The target here is a mean nearest-neighbour distance of 1.9538 Å for AlGa5N6 (Cm), accepted within 0.0010 Å. Runs at different values of the biaxial strain in the (100) plane are calculated with PBE in VASP 6.6.1 until one meets it. No run can be made at settings other than 0, +1.5, +3 and +4.5 %.

The first run, at 0 %, gives 1.9450 Å.
A result that is too low can be corrected with a known relation, namely that stretching a crystal usually moves its atoms apart. Following it, the search continues at +3 %, which gives 1.9620 Å.
From the last two runs, a linear estimate puts the target at about +1.6 %. The run is made at +1.5 %, the nearest available setting, and gives 1.9545 Å.
This result is within the tolerance, so the search ends here.

Here is the complete set of runs from this workflow, arranged by the order of execution.

```
strain (%)	mean nearest-neighbour distance (Å)
0	1.9450
3	1.9620
1.5	1.9545
```